Which of the crystals of space group R-3m meets a target effective electron mass

Which of 8 crystals of space group R-3m has an effective electron mass of 0.20 mₑ, within 0.02 mₑ? The effective electron mass is calculated with TPSS in VASP, one candidate at a time. All calculations use structures previously relaxed with r2SCAN.

From earlier calculations, the candidates have the following band gaps:

```
candidate  band gap (eV)
HfSiO4             1.840
CdPbSe2            0.435
HfTiO4             1.649
LiTaN2             1.405
ZrHfO4             3.583
NaTaN2             1.051
TaAgN2             0.851
HfSnO4             2.492
```

The choice draws on earlier results for crystals of space group R-3m: there, a larger band gap usually comes with a larger effective electron mass.

For LiTaN2, the first candidate, the effective electron mass comes out as 0.69 mₑ. A smaller band gap should lower the result, so CdPbSe2 (0.435 eV) follows and gives 0.19 mₑ. That matches the target of 0.20 mₑ, so this is the crystal sought. The search ends after two runs.